Finding the biaxial strain in the (001) plane at which Ni4Mo (I4/m) reaches a given volume per atom

In this exercise, the biaxial strain in the (001) plane is varied until the volume per atom of Ni4Mo (I4/m) equals 11.66 Å³ within 0.01 Å³. The values are calculated with PET-OMat-S using UPET. Runs may be carried out at 0, +0.5, +1 and +1.5 %, and at no other settings.

The calculation at 0 %, our starting point, gives 11.62 Å³. Because stretching a crystal usually gives it more volume, a result that is too low tells us on which side of the current setting to look. The next run uses +1 % and yields 11.71 Å³. A straight line through the last two runs reaches the target at about +0.44 %. The nearest available setting is +0.5 %, which gives 11.67 Å³. This lies within the tolerance of the target, and the search ends here after three runs.

The runs described above are collected in the following table, in the order in which they were carried out.

| strain (%) | volume per atom (Å³) |
|---|---|
| 0 | 11.62 |
| 1 | 11.71 |
| 0.5 | 11.67 |